We seek the pressure that brings the lattice parameter a of Rb2S (antifluorite) to 7.09 Å. The tolerance is 0.02 Å. Calculations use PBEsol in ABINIT 10.8.3. Calculations are available only at 0, 2, 4, 6 and 8 GPa.

The first run, at 0 GPa, gives 7.67 Å. Because pressure usually shortens the lattice parameters, a result that is too high points to 4 GPa. That setting gives 7.28 Å. A linear estimate from the last two runs gives about 5.9 GPa. We run at 6 GPa, the closest setting, and obtain 7.15 Å. Still short of the target. A run further on, at 8 GPa, yields 7.05 Å. No setting meets the tolerance. The target of 7.09 Å lies between the results for 6 GPa and 8 GPa, two neighbouring settings. The closer one is 8 GPa, with 7.05 Å. A straight line between the two results reaches the target near 7.2 GPa.